### Searching sheets that contain selenium for a target minimum direct gap

Which of 9 sheets that contain selenium has a minimum direct gap of 1.05 eV, within 0.05 eV? We compute the minimum direct gap one candidate at a time with PBE+D3 in GPAW 26.7.0. Earlier calculations give the mean nearest-neighbour distance of each candidate:

```
candidate                        form  mean nearest-neighbour distance (Å)
ZnSnSe2          parallel, Se over Se                               2.5662
InSe       parallel, Se over a hollow                               2.6616
SnSe2                    single layer                               2.7344
Sb2TeSe2                     2 layers                               2.8856
SnSeS                        4 layers                               2.6470
BiSbSe3                  single layer                               2.8692
GaInSeS                      3 layers                               2.5137
GaSe                     single layer                               2.4726
Ga2SeS                   single layer                               2.4253
```

Following earlier results for sheets that contain selenium, in which a larger mean nearest-neighbour distance mostly came with a smaller minimum direct gap, the choice is made accordingly. For GaSe, the first candidate, the result is 2.01 eV. Too high. Next is SnSe2, with the larger mean nearest-neighbour distance of 2.7344 Å, giving 1.12 eV. Since the value is too high, we pick BiSbSe3 with its larger mean nearest-neighbour distance (2.8692 Å) and obtain 1.07 eV. This lies close enough to the target of 1.05 eV, which makes this crystal the answer.